### ZrHfTi2O8 (Pmm2): adjusting the strain along [001] under uniaxial stress to match a given minimum direct gap

Let us find the strain along [001] under uniaxial stress at which ZrHfTi2O8 (Pmm2) reaches a minimum direct gap of 2.24 eV, to within 0.01 eV. We try settings one at a time, calculating each with SIESTA 5.4.2 at the PBEsol level. Keep in mind that results can be obtained for 0, +1.2, +2.4 and +3.6 % only, so those are the settings we can check.

As a starting point we take 0 %, which gives 2.21 eV.

We began at one end of the range and got a value below the target. The search can only continue in one direction now. Trying +1.2 % gives 2.24 eV. This is within the tolerance, so the search ends here.